**Determination of the biaxial strain in the (0001) plane at which Ga3InSb4 (P3m1) reaches a specified volume per atom**

This entry records the search for the biaxial strain in the (0001) plane at which the volume per atom of Ga3InSb4 (P3m1) reaches 33.457 Å³, within 0.200 Å³. Each run is a PBE calculation performed in CP2K. Calculations are available only at the following settings: -3, -1.5, 0, +1.5 and +3 %.

A first calculation at +1.5 % returns 32.676 Å³.

So far the result is too low. It is known that stretching a crystal usually gives it more volume. The search therefore moves to +3 %, which yields 33.448 Å³. This value meets the target of 33.457 Å³ within the tolerance, which concludes the search.